This section searches 11 crystals of space group R3m for a crystal with a Debye temperature of 144.3 K, allowing a deviation of 20.0 K. Calculations with SevenNet-l3i5 in SevenNet 0.13.0 are carried out for one candidate after another.

The following table summarizes the volume per atom of the candidates, as obtained in earlier calculations.

```
candidate,volume per atom (Å³)
TiSi4C5,11.0
HfMoSiC,14.4
KNaNb2O6,13.4
Sn4TeS7,25.7
Al2GaInSb4,31.6
TiVSiC,12.2
InCdSbSe,33.6
Cu2AgPt,14.5
AlIn3Bi2P2,31.2
HfCrCN,10.5
Zr2Hf3NO4,12.3
```

The choice is guided by earlier results for crystals of space group R3m, in which a larger volume per atom was mostly accompanied by a lower Debye temperature.

1. The calculation for HfCrCN, the first candidate, gives 374.3 K.
2. The result lies above the target, so the search turns to Sn4TeS7, whose volume per atom of 25.7 Å³ is larger. Its calculated value is 212.9 K.
3. From the last two results, a linear estimate puts the target at a volume per atom of about 32.2 Å³. The best match among the remaining candidates is Al2GaInSb4, with 31.6 Å³. It gives 191.1 K.
4. Because the last result is too high, the search moves to a crystal with a larger volume per atom, namely InCdSbSe (33.6 Å³). The result is 162.0 K.

This is close enough to the target of 144.3 K, and the search among the crystals ends here.